Progress report: searching crystals that contain molybdenum for a given minimum direct gap

My aim is a crystal among 9 crystals that contain molybdenum with a minimum direct gap of 1.375 eV, give or take 0.050 eV. I run vdW-DF-C09 calculations in SIESTA for one candidate after another. Here are the known values of the mean nearest-neighbour distance for the candidates, taken from earlier calculations.

```
candidate,mean nearest-neighbour distance (Å)
La2MoO6 (P-31m),2.0484
Mo2TeS3 (P3m1),2.4718
HfCdMoO6 (P312),1.9866
MoTeSe (Pm),2.6150
WMo3S8 (Pmm2),2.4087
WMoTeS3 (P2_1/m),2.4631
Mo2Te3Se (Pmn2_1),2.6486
Ba2CaMoO6 (I4/m),2.1376
WMoO6 (Amm2),1.8123
```

Among crystals that contain molybdenum, earlier results show that a larger mean nearest-neighbour distance mostly goes with a smaller minimum direct gap. I let this guide which candidate to try. I started with Ba2CaMoO6. Its minimum direct gap comes out as 2.120 eV. Above target, so the next candidate is MoTeSe, with a larger mean nearest-neighbour distance of 2.6150 Å. It gives 0.831 eV. A straight line through the last two results puts the target at a mean nearest-neighbour distance of about 2.4135 Å. Of the remaining candidates, WMo3S8 comes nearest (2.4087 Å), and it gives 1.402 eV. This is the crystal I was looking for, so the search ends after three runs.